**Solution: a crystal among crystals that contain yttrium with a set volume per atom**

The task is to find, among 9 crystals that contain yttrium, one whose volume per atom is 25.38 Å³ to within 0.70 Å³. Each candidate is calculated separately with PBE in VASP. We already know the mean atomic mass of each candidate. The values are these:

\begin{tabular}{lr}
\hline
candidate & mean atomic mass (u) \\
\hline
Lu3Y2F (P6/mmm) & 120.29 \\
YTaSe3 (cubic perovskite) & 101.35 \\
Y3N (I4/mmm) & 70.18 \\
Nd2Y2Cl (Cmmm) & 100.35 \\
YN (WC type) & 51.46 \\
Yb2YC (P4/mmm) & 111.75 \\
LuY2N3 (P-4m2) & 65.80 \\
YZr3 (P6\_3/mmc) & 90.64 \\
Gd2YN3 (P-3m1) & 74.24 \\
\hline
\end{tabular}

Among crystals that contain yttrium, a higher mean atomic mass mostly goes with a larger volume per atom, according to earlier results. We use this to choose the next candidate.

The first candidate is Y3N, with a volume per atom of 23.93 Å³. Since the value is too low, we choose Gd2YN3, whose mean atomic mass is higher, at 74.24 u. Its result is 15.25 Å³. The rule of thumb fails for Gd2YN3, whose result moved away from the target. So the mean atomic mass is not the whole story. We continue the search. To bring the value up, we pick a crystal whose mean atomic mass is higher: YTaSe3, at 101.35 u. The result is 25.19 Å³. Since this result lies within the tolerance, this crystal is the one sought.